**Screening crystals of space group P6/mmm by density**

Among 12 crystals of space group P6/mmm, we look for a density of 2.5 g/cm³ with a tolerance of 0.3 g/cm³. The density of each candidate is calculated with PBE in the unnamed code, one at a time. The mean atomic mass is known for all candidates and is given below.

```
candidate  mean atomic mass (u)
Bi2Te2O3                 103.02
GaSi3S2                   36.35
BiO5                      48.16
NbC4                      28.19
AlCl2F                    29.22
NaCa2H2                   21.03
CsZn2                     87.89
RuRe4W                   171.62
SbTe2I                   125.97
RbHg                     143.03
SiSbTe2                  101.26
CoRu                      80.00
```

Among crystals of space group P6/mmm, a higher mean atomic mass mostly goes with a higher density, as earlier results show. We use this to choose among the candidates.

Candidate 1 is NaCa2H2, with a calculated density of 1.1 g/cm³. This is too low, so the next candidate should have a higher mean atomic mass. We take GaSi3S2, whose mean atomic mass is 36.35 u. It gives 2.5 g/cm³. The value is within the tolerance. This crystal is therefore the one sought, and the search ends after two runs.